The question is which pressure gives SiO2 (P3_221) a lattice parameter c of 5.14 Å, allowing a deviation of 0.01 Å. I answer it with DFTB+, at the non-SCC DFTB level. For this question I am restricted to runs at 0, 4, 8 and 12 GPa.

The run at 0 GPa comes first and gives 5.33 Å.
I next try 8 GPa, because the current value is too high and pressure usually shortens the lattice parameters. The run gives 5.08 Å.
The target lies between the results at 0 GPa and 8 GPa, so I run next at 4 GPa, between the two. It gives 5.15 Å.
The result falls inside the tolerance, and I stop the search at this point.